The task is to find, among 13 crystals that contain hafnium, a crystal whose formation energy is -1.7157 eV/atom, within 0.1000 eV/atom. Each candidate is calculated in turn with SevenNet-0 as implemented in SevenNet. Values of the mean nearest-neighbour distance are already available for all candidates from earlier calculations and are summarized in the following table.

```
candidate   structure  mean nearest-neighbour distance (Å)
Zr3Hf2O10        C2/m                                 2.20
Hf3TiO8          Pmm2                                 2.00
Mg2HfTiO6        I4mm                                 1.94
HfSnPb2O6      P4/mmm                                 2.23
HfRuPb2O6        I4mm                                 2.11
Zr3HfN4        P4/mmm                                 2.27
Hf3C2N           Immm                                 2.29
Ba4HfO6          R-3c                                 2.37
SrHfTi2O6      P4/mmm                                 2.08
KSrHfBiO6       F-43m                                 2.25
ZrHfTiSiO8         P2                                 1.89
ZrHf          WC type                                 3.17
HfRuN2          P-6m2                                 2.21
```

The choice of the next candidate follows a tendency seen in earlier results for crystals that contain hafnium, where a larger mean nearest-neighbour distance mostly goes with a higher formation energy.

The search begins with Mg2HfTiO6. Its formation energy is -2.8222 eV/atom. The result lies below the target. Moving to a larger mean nearest-neighbour distance, we calculate Zr3HfN4 (mean nearest-neighbour distance 2.27 Å) and find -1.7280 eV/atom. This value agrees with the target of -1.7157 eV/atom within the tolerance, so this crystal is the one looked for.